Matching a specified maximum zone-centre phonon frequency without LO shift among crystals of space group Pm-3m that contain oxygen

Among 10 crystals of space group Pm-3m that contain oxygen, a crystal with a maximum zone-centre phonon frequency without LO shift of 511.96 cm⁻¹ (tolerance 10.00 cm⁻¹) is sought. Each candidate is calculated separately with PBE in VASP.

The candidates and their mean nearest-neighbour distance, as obtained in earlier calculations:

```
candidate,mean nearest-neighbour distance (Å)
Ca3SnO,2.6251
Ca3SiO,2.5569
Li8Te3O,2.4257
Na3IO,2.5657
Sr3SnO,2.8047
Ca3PbO,2.6406
Ca3GeO,2.5675
MnCd3O4,2.3590
Mg3CdO4,2.2208
Mg3SnO4,2.2893
```

Earlier results for crystals of space group Pm-3m that contain oxygen show that those with a larger mean nearest-neighbour distance mostly have a lower maximum zone-centre phonon frequency without LO shift. This guides the choice of candidates.

Run 1, Ca3SnO: 281.05 cm⁻¹. Since the value falls short of the target, the search moves to a smaller mean nearest-neighbour distance. Mg3CdO4, at 2.2208 Å, gives 552.46 cm⁻¹. The two most recent results, on a straight line, reach the target at a mean nearest-neighbour distance of approximately 2.2811 Å. Calculated next: Mg3SnO4 (2.2893 Å), with 365.86 cm⁻¹. Search terminated without result. From the results so far and the search rule, the sought crystal should have a mean nearest-neighbour distance between 2.2208 Å and 2.2893 Å. None of the untried candidates falls in this interval. Closest value obtained: 552.46 cm⁻¹, for Mg3CdO4.